**Matching a wanted band gap among crystals that contain boron**

Which of 12 crystals that contain boron has a band gap of 4.49 eV, within 0.20 eV? We calculate the band gap for one candidate at a time, with PBE+D3(BJ) in VASP. The structures themselves were not relaxed here. That was done before, with PBE. For each candidate, the table shows its known mean atomic mass.

```json
[
  {"candidate": "InBP2", "structure": "P3m1", "mean atomic mass (u)": 46.89},
  {"candidate": "LiBS2", "structure": "I-42d", "mean atomic mass (u)": 20.47},
  {"candidate": "SrLi8CdB4O12", "structure": "P2/m", "mean atomic mass (u)": 18.88},
  {"candidate": "AlGa2BAs4", "structure": "Pm", "mean atomic mass (u)": 59.62},
  {"candidate": "Al2BAs2P", "structure": "I-4m2", "mean atomic mass (u)": 40.93},
  {"candidate": "Li3HgB4C4", "structure": "P2/m", "mean atomic mass (u)": 26.06},
  {"candidate": "SrLi8MgB4O12", "structure": "P2/m", "mean atomic mass (u)": 15.49},
  {"candidate": "In2BAs2P", "structure": "I-4m2", "mean atomic mass (u)": 70.21},
  {"candidate": "BaSrLi8B4O12", "structure": "Cmmm", "mean atomic mass (u)": 19.83},
  {"candidate": "Ba2HgB2O6", "structure": "R-3m", "mean atomic mass (u)": 53.90},
  {"candidate": "AlInBAs2P", "structure": "C222_1", "mean atomic mass (u)": 55.57},
  {"candidate": "CsNa2BO3", "structure": "Pmmn", "mean atomic mass (u)": 33.96}
]
```

Earlier results for crystals that contain boron show a pattern. Those with a higher mean atomic mass mostly have a smaller band gap. This guides the choice of the next candidate.

The search begins with Ba2HgB2O6. The calculation gives 1.47 eV. To bring the value up, we need a lower mean atomic mass. LiBS2 has 20.47 u and gives 2.52 eV. Too low. SrLi8MgB4O12 has a lower mean atomic mass, namely 15.49 u, so it comes next. It gives 4.56 eV. The result is within the tolerance of the target value. This crystal is the answer.